Which of 10 tellurium-doped crystals that contain bromine has a substitution energy of 3.2 eV, within 0.1 eV? The substitution energy is calculated with PET-OMat-S+D3(BJ) in UPET, one candidate at a time. For each candidate, the change in volume per atom is already available from earlier work. The table lists them.

```
candidate,crystal structure,defect,change in volume (%)
MgBr2,CdI2 type,"Te-doped, −0.5% biaxial strain in the (0001) plane, cell of 27 atoms",2.149
SiPBr,Ima2,"Te-doped, cell of 30 atoms",-0.275
ZrHfBr8,P2,"Te-doped, cell of 40 atoms",0.248
SnPb2I4Br2,P3m1,"Te-doped, cell of 36 atoms",-0.628
SbSeBr,Pnma,"Te-doped, cell of 24 atoms",-0.285
RbKIBr,P4/mmm,"Te-doped, cell of 32 atoms",0.578
MgCdI2Br2,Pmm2,"Te-doped, cell of 24 atoms",-1.014
CdHgBr4,P-4m2,"Te-doped, +0.75% biaxial strain in the (001) plane, cell of 24 atoms",0.142
CsK3Br4,Im-3m,"Te-doped, cell of 32 atoms",1.704
Ti2BrN2Cl,R3m,"Te-doped, cell of 24 atoms",2.928
```

For tellurium-doped crystals that contain bromine, earlier results suggest that change in volume per atom and substitution energy rise together: a larger change in volume per atom usually means a higher substitution energy. This is how the candidates are chosen. For Te-doped SnPb2I4Br2, the first candidate, the result is 2.3 eV. Too low, so a larger change in volume per atom is wanted next. Te-doped RbKIBr, with 0.578 %, gives 2.5 eV. Since the value lies below the target, we take Te-doped MgBr2, whose change in volume per atom is larger at 2.149 %. Its result is 3.2 eV. This crystal is the one that was looked for, so the search stops here.